## Locating a required elastic constant C11 among crystals of four elements

Among 14 crystals of four elements, we seek an elastic constant C11 of 121.23 GPa, within 10.00 GPa. Each trial is one PET-MAD-S 1.6 calculation in UPET 0.3.1. Start from mean nearest-neighbour distance, known for each candidate from earlier calculations.

\begin{tabular}{lr}
\hline
candidate & mean nearest-neighbour distance (Å) \\
\hline
HfTi3As3C (R3m) & 2.4601 \\
Cs2AgAsCl6 (P4/mmm) & 2.7330 \\
MgCu2GeTe4 (I-4) & 2.6065 \\
Ta2WCN2 (P3m1) & 2.1970 \\
ZnHgSeS (P3m1) & 2.4602 \\
HfTaNbN3 (I4mm) & 2.1900 \\
Zr2WMoN4 (P-6m2) & 2.1038 \\
Li2ZnSiS4 (I-4) & 2.2361 \\
Ga3In2Sb4P (R3m) & 2.6116 \\
Sn2Pb3SeS4 (R3m) & 2.9605 \\
KLi2BN2 (I4/mmm) & 1.8557 \\
InBSbAs (P3m1) & 2.2718 \\
K2ZrWSe6 (P4/mmm) & 2.7305 \\
Si3Ge3Sn2C2 (R3m) & 2.2017 \\
\hline
\end{tabular}

Earlier results for crystals of four elements show that a larger mean nearest-neighbour distance mostly goes with a lower elastic constant C11. This guides the choice.

We start with Sn2Pb3SeS4: 87.43 GPa. Since the value is too low, Cs2AgAsCl6 follows, its mean nearest-neighbour distance being smaller at 2.7330 Å. It yields 60.65 GPa. Cs2AgAsCl6 goes the wrong way, contrary to the rule of thumb. So mean nearest-neighbour distance is not the whole story. We go on. To bring the value up, we choose a smaller mean nearest-neighbour distance. Ga3In2Sb4P has 2.6116 Å and gives 80.32 GPa. A linear estimate places the target at about 2.3591 Å in mean nearest-neighbour distance. Of the remaining crystals, InBSbAs (2.2718 Å) is nearest. Result: 116.85 GPa. This is the one looked for. It agrees with 121.23 GPa within the tolerance.